The question was which of 12 crystals of space group P4/mmm has a maximum zone-centre phonon frequency without LO shift of 791 cm⁻¹, within 20 cm⁻¹. The maximum zone-centre phonon frequency without LO shift had to be calculated with PET-OMat-S in UPET 0.3.1 for one candidate at a time. For each candidate, the mean nearest-neighbour distance has been calculated previously and is given in the following table.

| candidate | mean nearest-neighbour distance (Å) |
|---|---|
| Al3Cu2Ru | 2.58 |
| Ti3Ni2Mo | 2.63 |
| NiMo | 2.62 |
| Al3PtRu2 | 2.59 |
| TiTaIr2 | 2.71 |
| Mg2TiMnO6 | 2.01 |
| Sr2TaVO6 | 2.16 |
| NiHg2 | 2.71 |
| Nb2MnFe | 2.66 |
| Mn2Co2N | 2.02 |
| Sr2NiOsO6 | 2.11 |
| MgCuAsBr | 2.62 |

Among crystals of space group P4/mmm, a larger mean nearest-neighbour distance has mostly gone together with a lower maximum zone-centre phonon frequency without LO shift in earlier results, and this guided the search.

1. Starting with NiHg2, I obtained a maximum zone-centre phonon frequency without LO shift of 186 cm⁻¹.
2. As the value was too low, I moved to Mn2Co2N, whose mean nearest-neighbour distance of 2.02 Å is smaller. It gave 727 cm⁻¹.
3. That is too low, so I took a crystal with a smaller mean nearest-neighbour distance next: Mg2TiMnO6, with a mean nearest-neighbour distance of 2.01 Å. It gave 779 cm⁻¹.

This result, 779 cm⁻¹ for Mg2TiMnO6, is within the tolerance, so the search ended after three runs.